Screening crystals that contain arsenic by minimum direct gap

Target: a minimum direct gap of 0.45 eV, within 0.06 eV. The candidates are 11 crystals that contain arsenic. Their minimum direct gap is calculated one by one with PBEsol in VASP 6.6.1. For all candidates, the mean atomic mass is known in advance. The values follow.

```
candidate	structure	mean atomic mass (u)
Al4As3P	P3m1	45.46
AlIn5AsP5	P3m1	69.24
Sc2Al2GaAs5	Imm2	58.82
Al3Ga4BiAs6	I-4m2	72.74
AlGa2In2As5	Imm2	77.07
Al5Sb2As2P	R3m	55.92
Ta2NbAsO10	Cm	49.27
AlGa4As3P2	R3m	59.26
B2BiAs	P-4m2	76.38
Ga4Sb2AsP	Cm	78.54
NaAsSe2	R3m	63.96
```

Among crystals that contain arsenic, a higher mean atomic mass mostly goes with a smaller minimum direct gap. Earlier results show this. The choice of candidate follows from it. The opening candidate is Al3Ga4BiAs6, with a result of 0.27 eV. The result is too low. Next comes AlIn5AsP5, with a lower mean atomic mass of 69.24 u. Its value is 0.46 eV. That is the crystal looked for. No further candidates are needed.